### Tuning the density of TiS3 (P2_1/m) by strain along [100] under uniaxial stress

The density of TiS3 (P2_1/m) is to reach 3.17 g/cm³, within 0.01 g/cm³, by choice of the strain along [100] under uniaxial stress. Runs use r2SCAN+rVV10 in the unnamed plane-wave code. Calculations can be run at -2.4, -1.2, 0, +1.2 and +2.4 % only.

A first run at −1.2 % yields 3.25 g/cm³.

The value so far is too high. Since stretching a crystal usually lowers its density, the next run uses 0 %, which gives 3.22 g/cm³.

By a straight line through the last two runs, the target lies near +2.0 %. At +2.4 %, the nearest available setting, the result is 3.16 g/cm³.

This is within the tolerance. The search is complete after three runs.